Which biaxial strain in the (001) plane gives YAl2 (cubic Laves) a maximum zone-centre phonon frequency without LO shift of 369 cm⁻¹, within 1 cm⁻¹? To find out, we calculate the maximum zone-centre phonon frequency without LO shift with PET-MAD-S 1.6 in UPET at several settings. Only the settings -1, -0.5, 0, +0.5 and +1 % are open to calculation, and no values in between can be tried.

At 0 %, the starting point, the result is 363 cm⁻¹. We are below the target, and one run cannot show the way. A second run, at +0.5 %, gives 357 cm⁻¹. A linear estimate from the last two runs puts the target near -0.50 %. The nearest setting we can use is -0.5 %, and it gives 369 cm⁻¹. That is close enough to the target of 369 cm⁻¹, so we stop.